We search 12 crystals that contain iodine for a crystal whose longitudinal speed of sound is 3.98 km/s to within 0.06 km/s. Each candidate is calculated separately with PET-OMAD-S, using UPET 0.3.1. The following table lists the candidates together with their known mean atomic mass.

<table>
<tr><th>candidate</th><th>structure</th><th>mean atomic mass (u)</th></tr>
<tr><td>Ca2SbI</td><td>R-3m</td><td>82</td></tr>
<tr><td>Cs3KI2Cl2</td><td>I4/mmm</td><td>95</td></tr>
<tr><td>Rb4I3Br</td><td>Pm-3m</td><td>100</td></tr>
<tr><td>InTlAg2I4</td><td>I422</td><td>130</td></tr>
<tr><td>Li4I3Br</td><td>Pm-3m</td><td>61</td></tr>
<tr><td>Ca2AsI</td><td>R-3m</td><td>70</td></tr>
<tr><td>RbIO3</td><td>R3m</td><td>52</td></tr>
<tr><td>Cs4GeSnICl11</td><td>Cm</td><td>69</td></tr>
<tr><td>Li4IBr3</td><td>Pm-3m</td><td>49</td></tr>
<tr><td>SrCaAsI</td><td>Pmm2</td><td>82</td></tr>
<tr><td>Li4HI3</td><td>Pm-3m</td><td>51</td></tr>
<tr><td>Cu2IN</td><td>C2</td><td>67</td></tr>
</table>

The choice is guided by earlier results for crystals that contain iodine, in which a higher mean atomic mass mostly goes with a lower longitudinal speed of sound.

Starting with Ca2SbI, we obtain 3.41 km/s.

The value is too low. Cu2IN, whose mean atomic mass is lower at 67 u, comes next and gives 4.01 km/s.

This crystal therefore meets the target of 3.98 km/s, and the search is complete.